# The mean nearest-neighbour distance of crystals of space group I-42m: a screening study

This search looks among 11 crystals of space group I-42m for a mean nearest-neighbour distance of 2.645 Å within 0.030 Å. Candidates are taken one by one, and each is calculated with PBEsol in GPAW 26.7.0. The table gives the known mean atomic mass of every candidate.

```
candidate   mean atomic mass (u)
AlAgHg2Te4                130.80
CuAg2AsS4                  60.31
In4GeBi2Te                134.68
Li3PS4                     22.50
KYPb2O6                    63.84
Zr3HfO8                    48.35
MgZn3Te4                   91.36
Hf3NbS8                    73.74
BaSrZr2O6                  50.34
SrNbAl2O6                  33.05
ZnCu2PbSe4                 89.44
```

We can use a trend from earlier results for crystals of space group I-42m: those with a higher mean atomic mass mostly show a larger mean nearest-neighbour distance. First, Zr3HfO8 is calculated, with a result of 2.066 Å. Because the last result is too low, the next choice is AlAgHg2Te4, a crystal with a higher mean atomic mass (130.80 u). It gives 2.696 Å. Because the last result is too high, the next choice is MgZn3Te4, a crystal with a lower mean atomic mass (91.36 u). It gives 2.645 Å. The result is within the tolerance, so this is the crystal we were looking for.